Which of 12 crystals that contain selenium has a Debye temperature of 463 K, to within 10 K? To answer this, the Debye temperature is calculated for individual candidates in turn, using PET-OMat-S in UPET. Earlier calculations provide the volume per atom for each candidate. These values are given in the following table.

```
candidate      structure  volume per atom (Å³)
NbBiSe4               Cm                28.980
K3BaSe2I          P4/mmm                44.309
SrSnSe2             R-3m                30.033
ZnCdW2Se8             P2                23.122
Mg5SeS4             C2/m                18.446
MgCdSe2           Pmc2_1                28.372
BeSe            wurtzite                17.390
Rb3SbSe4           I-42m                48.740
ZnCdCu4Ge2Se8       Amm2                23.217
Mg2HgTe2Se         I-4m2                32.533
GeSn2TeSe3            P1                28.410
NaGaSe2            I-42d                27.664
```

Previous results for crystals that contain selenium suggest that a larger volume per atom is mostly accompanied by a lower Debye temperature. The next candidate is chosen on this basis.

A first calculation, for SrSnSe2, gives 239 K. To raise the result, the next crystal has a smaller volume per atom: BeSe, at 17.390 Å³. Its calculation gives 458 K. The search is therefore complete, with this crystal as the result after two runs.